Which of the crystals that contain niobium has the mean nearest-neighbour distance we want?

Calculations with PET-OMat-S in UPET 0.3.1 are made one candidate at a time, to find which of 15 crystals that contain niobium has a mean nearest-neighbour distance of 2.09 Å, within 0.04 Å. The mean atomic mass of every candidate is already known and is listed below.

| candidate | mean atomic mass (u) |
|---|---|
| Nb2AlAsS4 (P-3m1) | 52 |
| NbRuMo2O10 (P4mm) | 39 |
| Ta2Nb2CrN5 (P-6m2) | 67 |
| Sc2HfNbAg4 (Pmm2) | 99 |
| ZrHf2NbO8 (Amm2) | 56 |
| HfTiTaNbN4 (P2/m) | 70 |
| NbCr2MoN4 (P3m1) | 44 |
| RbNbBr3 (P6_3/mmc) | 84 |
| NbW3Si8 (C2/m) | 72 |
| HfNbV2O8 (Pmmm) | 42 |
| Ta2Nb2Sb3As4P (Cm) | 104 |
| TaNbW2Si8 (Cmm2) | 72 |
| HfTiNb2Si4 (Pm) | 66 |
| TaNb3N4O4 (P1) | 48 |
| Nb2CN (Pmmn) | 53 |

Previous results offer a hint for crystals that contain niobium: where the mean atomic mass is higher, the mean nearest-neighbour distance is mostly larger too. Starting with NbW3Si8, the calculation gives 2.64 Å. Above the target, then. Next in line is HfNbV2O8, chosen for its lower mean atomic mass of 42 u, and it gives 2.00 Å. To bring the value up, a crystal with a higher mean atomic mass is chosen: TaNb3N4O4, at 48 u. It gives 2.04 Å. Going by a straight line through the last two results, the target should sit at a mean atomic mass of about 55 u. Next comes ZrHf2NbO8 (56 u), giving 2.07 Å. This is the crystal the search was looking for, found after four runs.